Which biaxial strain in the (001) plane brings the mean nearest-neighbour distance of Si2Ge2SnC (Imm2) to 2.2377 Å? We accept results within 0.0020 Å. Each run is done with UPET at the PET-OMat-S level. Runs are only possible at -1.2, 0, +1.2 and +2.4 %.

The search begins at 0 %, with a result of 2.2477 Å. The search stands at a value that is too high. It is known that stretching a crystal usually moves its atoms apart. Following that, the next setting is -1.2 %. It gives 2.2372 Å. This value is close enough to the target of 2.2377 Å. The search took two runs. For exactly 2.2377 Å, interpolation gives a setting of about -1.14 %.